The search looked for a density of 5.9 g/cm³, within 0.2 g/cm³, among 10 crystals of space group P-4m2 that contain antimony. Each candidate was calculated in turn in VASP 6.6.1 at the PBEsol level. For all candidates, the mean atomic mass was known beforehand:

```
candidate    mean atomic mass (u)
AlIn3Sb4                    107.3
In3AuSb2Te2                 130.0
Nb2FeRuSb2                   97.7
TaNbRu2Sb2                  119.9
La2MnSb4                    117.1
AlInB2Sb4                    81.3
AlGa7Sb8                     93.1
GaBSb2                       81.0
Ni3Pt3Sb2                   125.6
Al2BiSb                      96.2
```

In earlier results for crystals of space group P-4m2 that contain antimony, those with a higher mean atomic mass tended to have a higher density. Candidates were chosen with this in mind. In3AuSb2Te2 was calculated first. Its density was 6.4 g/cm³. To bring the value down, Ni3Pt3Sb2 was calculated next, its mean atomic mass being 125.6 u and thus lower. The result was 14.3 g/cm³. Against expectation, Ni3Pt3Sb2 moved the result away from the target, showing that the mean atomic mass did not settle the matter. Since the value exceeded the target, the next candidate was GaBSb2, with a lower mean atomic mass of 81.0 u. Its result was 5.9 g/cm³. This crystal matched the target of 5.9 g/cm³, and the search was ended after three runs.